**Elastic constant C11 among crystals that contain lanthanum**

We seek, among 10 crystals that contain lanthanum, a crystal whose elastic constant C11 is 88.3 GPa to within 3.0 GPa. Each candidate is calculated in turn using MACE-MPA-0 in MACE.

The table lists the formation energy of every candidate, taken from earlier calculations.

```
candidate	formation energy (eV/atom)
La2MnGa6 (Fm-3m)	-0.59
LaBi3 (Cu3Au type)	-0.57
La2AsO2 (I4/mmm)	-2.79
LaMg2Ge2 (P-3m1)	-0.51
LaNbGe2O8 (I-4m2)	-2.37
La2PN (P4/mmm)	-1.22
La2As (I4/mmm)	-0.99
LaGaGe (P-6m2)	-0.74
LaPdBiSb (P4/nmm)	-0.87
LaGd3S6 (P3m1)	-2.03
```

In earlier results for crystals that contain lanthanum, crystals with a higher formation energy mostly have a lower elastic constant C11. This rule, which applies to crystals that contain lanthanum, directs the search.

We begin with La2AsO2 and obtain 167.2 GPa.

The result exceeds the target. We therefore choose La2PN, whose formation energy is higher (-1.22 eV/atom), and obtain 158.5 GPa.

The value exceeds the target, so the choice moves to a higher formation energy. LaMg2Ge2 (-0.51 eV/atom) gives 87.1 GPa.

The condition is satisfied, and the search is complete after three runs.